Using r2SCAN in VASP, candidates among 11 crystals that contain silicon are calculated one by one until one has a minimum direct gap within 0.100 eV of 3.432 eV. The crystal structures were relaxed beforehand with another method, PBEsol.

Each candidate's mean atomic mass is listed here:

```
candidate	structure	mean atomic mass (u)
MgSiAs2	Pna2_1	51
Si3Sn	Fmm2	51
HfSiGeN4	Pm	48
ZnCdSi2O6	R3	33
Ru4Si3Ge	R3	70
TiSi6C7	R3m	21
Zr2TiSiO8	Cmm2	32
SiC3	R3m	16
Si4PbC5	I-4	38
OsSi	P2_13	109
TiSi3O8	C2/m	22
```

Guide for the choice: in earlier results for crystals that contain silicon, the minimum direct gap is mostly smaller where the mean atomic mass is higher.

For OsSi, the first candidate, the calculation gives 0.675 eV. Too low. Next is HfSiGeN4, chosen for its lower mean atomic mass of 48 u, and it gives 2.631 eV. By a linear estimate from the last two results, the target lies at a mean atomic mass near 23 u. Closest among the rest is TiSi3O8, at 22 u, which gives 2.207 eV. The rule of thumb fails for TiSi3O8, whose result moved away from the target. Since mean atomic mass does not settle it alone, the search goes on. Since the value is too low, the search moves to a lower mean atomic mass. The choice is SiC3 (16 u), which gives 3.403 eV. Match found. The search is complete after four runs.